To determine at which pressure the lattice parameter c of ScNbO4 (P-4m2) comes to 5.092 Å (within 0.005 Å), we performed a series of PET-OMat-S+D3(BJ) calculations with UPET. Runs can be carried out only at 0, 2, 4 and 8 GPa, with no intermediate settings.

We began at 0 GPa, which yields 5.201 Å. With the current value too high, the choice of the next setting follows from the fact that pressure usually shortens the lattice parameters. Accordingly, 4 GPa is calculated next and yields 5.144 Å. The linear estimate based on the last two runs is about 7.6 GPa, and the closest setting that can be used, 8 GPa, gives 5.094 Å. This agrees with the target of 5.092 Å within the tolerance, and the search therefore ends here.